Using LDA in VASP, we calculate the minimum direct gap of 11 films that contain gallium one at a time until one comes to 1.961 eV, within 0.060 eV. For each candidate, the mean nearest-neighbour distance is available from previous calculations and is listed below.

\begin{tabular}{lrrr}
\hline
candidate & crystal structure & film & mean nearest-neighbour distance (Å) \\
\hline
GaAlN2(11-20) & P3m1 & 4.7 Å & 1.833 \\
AlGa3O6(100) & – & 12 Å, Al at the surface & 1.841 \\
GaSb(110) & zinc blende & 4.3 Å & 2.582 \\
GaCuSe2(110) & I-42d & 3.9 Å & 2.320 \\
Li3AlGa2O6(100) & C2/m & 8.6 Å & 1.893 \\
Al3GaAsP3(11-20) & R3m & 7.8 Å & 2.333 \\
Al3GaSbAs3(010) & Cm & 8.1 Å & 2.448 \\
Ga2SbP(11-20) & – & 8 Å, Sb at the surface & 2.398 \\
Ga3SbP2(11-20) & P3m1 & 7.9 Å & 2.367 \\
Al3GaO6(0001) & – & 9 Å, Ga at the surface & 1.807 \\
GaInO3(0001) & R-3 & 9.3 Å & 1.968 \\
\hline
\end{tabular}

Among films that contain gallium, a larger mean nearest-neighbour distance has mostly gone together with a smaller minimum direct gap in earlier results. This helps us decide which candidate to try.

1. For the first candidate, Ga3SbP2(11-20), the calculation gives 1.150 eV.
2. Since this falls short, the next candidate should have a smaller mean nearest-neighbour distance. We take GaInO3(0001), with 1.968 Å, and get 1.945 eV.

So this is the crystal in question, and no further candidates need to be checked.